**Biaxial strain in the (11-20) plane as a control on the maximum zone-centre phonon frequency without LO shift of Si2Ge (P3m1)**

Which biaxial strain in the (11-20) plane gives Si2Ge (P3m1) a maximum zone-centre phonon frequency without LO shift of 524.4 cm⁻¹, within 2.0 cm⁻¹, is the question here, and calculations with Tersoff in LAMMPS settle it. Only the settings -2.4, -1.6, -0.8 and 0 % enter the calculations, so the answer must come from among them.

The search starts at 0 %, where the result is 512.9 cm⁻¹. Because the opening run already sits at the end of the range and falls short of the target, the search can only continue in one direction. The next run uses −1.6 % and yields 533.5 cm⁻¹. A straight line through the last two runs reaches the target at about −0.89 %. The nearest available setting is −0.8 %, and it gives 523.2 cm⁻¹. This is within the tolerance of the target value, so the search ends.